This section records a search among 11 crystals that contain nitrogen for one with a minimum direct gap of 2.81 eV, with a tolerance of 0.10 eV. Candidates are calculated one after another with r2SCAN using the unnamed code. Values of the volume per atom for all candidates, obtained in earlier calculations, are collected in the table below.

<table>
<tr><th>candidate</th><th>structure</th><th>volume per atom (Å³)</th></tr>
<tr><td>MgTiN2</td><td>P3m1</td><td>10.9</td></tr>
<tr><td>YAlN2</td><td>P3m1</td><td>14.2</td></tr>
<tr><td>Li2SnN2</td><td>P-3m1</td><td>10.0</td></tr>
<tr><td>Y2ScAlN4</td><td>R3m</td><td>12.2</td></tr>
<tr><td>ScAlN2</td><td>Pna2_1</td><td>12.1</td></tr>
<tr><td>Hf2GeN4</td><td>P-3m1</td><td>13.7</td></tr>
<tr><td>Ti2Pb2N3F3</td><td>Pmmm</td><td>13.1</td></tr>
<tr><td>Y3Si5N9O</td><td>Pbcm</td><td>11.9</td></tr>
<tr><td>La3Ge2N3O4</td><td>I-4m2</td><td>12.7</td></tr>
<tr><td>Sc2GaIn2N5</td><td>R-3m</td><td>11.5</td></tr>
<tr><td>AlGaBN3</td><td>P3m1</td><td>9.3</td></tr>
</table>

The choice is guided by earlier results for crystals that contain nitrogen: within that group, those with a larger volume per atom mostly show a smaller minimum direct gap.

1. The first candidate is MgTiN2, with a minimum direct gap of 2.10 eV.
2. Too low, so the search moves to a smaller volume per atom. Li2SnN2, at 10.0 Å³, yields 2.78 eV.

This is the crystal sought, as its value is close enough to 2.81 eV.